SnSiO4 (Cmmm): solving for the biaxial strain in the (001) plane that yields a given mean nearest-neighbour distance

At what biaxial strain in the (001) plane does SnSiO4 (Cmmm) reach a mean nearest-neighbour distance of 1.831 Å, to within 0.001 Å? To find out, we run PBEsol calculations in GPAW at several settings. The set of settings that can be run is fixed to -1.5, -1, -0.5 and 0 %.

At 0 %, the first calculation comes out at 1.844 Å.

So far the value is too high, and stretching a crystal usually moves its atoms apart. That points to −1 % as the next setting, and it gives 1.835 Å.

The last two results, joined by a straight line, point to about −1.44 %. Running at the nearest available setting, −1.5 %, gives 1.831 Å.

That meets the target: at −1.5 %, the value is 1.831 Å. The search took three runs.